This section determines the pressure that brings the volume per atom of TaNb2VO10 (Cm) to 12.59 Å³ within 0.08 Å³. The calculations use r2SCAN in VASP 6.6.1. The setting must come from the list 0, 2.5, 5 and 10 GPa, as these are the only values at which a run is possible.

A first calculation at 10 GPa returns 11.67 Å³. The value so far is too low. Since pressure lowers the volume per atom, the next run moves to 5 GPa, which gives 12.57 Å³. Here the result reaches the target of 12.59 Å³ within the tolerance, and the search ends.